Among 11 crystals that contain sulfur, which has a minimum direct gap of 5.03 eV, within 0.10 eV? We calculate the minimum direct gap for one candidate after another with PBE0@PBE in GPAW 26.7.0. All structures had been relaxed with PBE+D3(BJ) before these calculations were made.

The table lists the known mean atomic mass of every candidate.

\begin{tabular}{lrr}
\hline
candidate & structure & mean atomic mass (u) \\
\hline
NaHS & Pbcm & 19 \\
Ga3InSe2S2 & P3m1 & 68 \\
Ga4TeSe2S & P2/m & 75 \\
Sn2SeS3 & P2\_1/m & 69 \\
NaHS & P4/nmm & 19 \\
Sn4Se3S5 & Cm & 73 \\
Mo2TeS3 & Cm & 69 \\
W2Se3S & Pmn2\_1 & 106 \\
GaIn3Se2S2 & P3m1 & 80 \\
MoSeS & R3m & 69 \\
Sn2SeS3 & Cm & 69 \\
\hline
\end{tabular}

Among crystals that contain sulfur, a higher mean atomic mass mostly goes with a smaller minimum direct gap, according to earlier results. The search uses this rule.

A first calculation, for W2Se3S, yields a minimum direct gap of 2.29 eV.

This is too low, so a crystal with a lower mean atomic mass is tried next: Ga3InSe2S2, whose mean atomic mass is 68 u. It gives 2.39 eV.

The result falls short of the target. We therefore choose NaHS (Pbcm), whose mean atomic mass is lower (19 u), and obtain 5.01 eV.

The condition is satisfied, and the search is complete after three runs.